**Finding the strain along [0001] under uniaxial stress that gives Si2GeSn (R3m) the wanted uniaxial stress**

The question here is what strain along [0001] under uniaxial stress brings the uniaxial stress of Si2GeSn (R3m) to 0.67 GPa, to within 0.10 GPa. Calculations with PBEsol in SIESTA answer it. For this check, the available settings are -1, -0.5, +0.5 and +1 %, so the answer has to come from one of those.

First run at -1 %: -1.36 GPa.

More stretching needs more tensile stress. Given that the value is too low, +0.5 % is the sensible next setting, and it gives 0.63 GPa. This one is inside the tolerance, and the search ends with two runs.